Goal: among 11 crystals of space group P4/mmm that contain sulfur, find one whose density is 4.4 g/cm³ within 0.2 g/cm³. Calculations use PBEsol in GPAW 26.7.0, one crystal at a time. Each candidate's mean atomic mass is given here:

```
candidate     mean atomic mass (u)
Hg2SeS                         128
LaGa2BiS6                       68
Cd2Pb2TeSe2S                   120
ScBi2S4I                        90
ScAs2S4I                        56
Pb4Se3S                        137
RbLaZr2S6                       60
ScSb2S4I                        68
MgCdS2                          50
YTi2S4I                         55
ScP2S4I                         45
```

Among crystals of space group P4/mmm that contain sulfur, mean atomic mass and density mostly rise together: a higher mean atomic mass tends to mean a higher density. This guides our choice. We calculate Pb4Se3S first and get 8.2 g/cm³. This is too high, so we pick a crystal with a lower mean atomic mass: ScBi2S4I, at 90 u. It gives 4.6 g/cm³. The result meets the target of 4.4 g/cm³, so this is our crystal.